**Locating a desired value of surface energy among films with (11-20) faces**

The question is which of 15 films with (11-20) faces has a surface energy of 1.0 J/m², within 0.1 J/m². The surface energy is calculated with PBEsol in the unnamed code, one candidate at a time. Values of the mean nearest-neighbour distance from earlier calculations are available for all candidates and are given in the table.

| candidate | crystal structure | film | mean nearest-neighbour distance (Å) |
|---|---|---|---|
| Zr2Hf2CN3(11-20) | R3m | 8.1 Å | 2.170 |
| Fe2Si(11-20) | P-3m1 | 7.8 Å | 2.346 |
| Ga5AsP4(11-20) | R3m | 7.8 Å | 2.343 |
| AlCo2(11-20) | P-3m1 | 5.9 Å | 2.375 |
| TiV3Al2C2(11-20) | P3m1 | 4.4 Å | 2.119 |
| TaNb2N3(11-20) | P-6m2 | 5.9 Å | 2.098 |
| PtTeSe(11-20) | P3m1 | 11.8 Å | 2.515 |
| Re3N(11-20) | P-6m2 | 4.2 Å | 2.127 |
| CuAu2Sn3(11-20) | R-3c | 11.1 Å | 2.663 |
| GaAlN2(11-20) | R3m | 9.4 Å | 1.863 |
| TaWC(11-20) | P3m1 | 7.7 Å | 2.089 |
| NiBi(11-20) | NiAs type | 10.3 Å | 2.594 |
| CoPd(11-20) | WC type | 5.3 Å | 2.397 |
| YbTlSeS(11-20) | R3m | 4.0 Å | 2.675 |
| AlGa2BAs4(11-20) | P3m1 | 5.8 Å | 2.287 |

The choice was guided by earlier results for films with (11-20) faces, in which a larger mean nearest-neighbour distance usually accompanied a lower surface energy.

Starting with Zr2Hf2CN3(11-20), the calculation gives a surface energy of 3.1 J/m².

The value being too high, the search turns to PtTeSe(11-20), which has a larger mean nearest-neighbour distance (2.515 Å). Its calculated value is 1.0 J/m².

Its result meets the target of 1.0 J/m² within the tolerance, which identifies it as the crystal sought.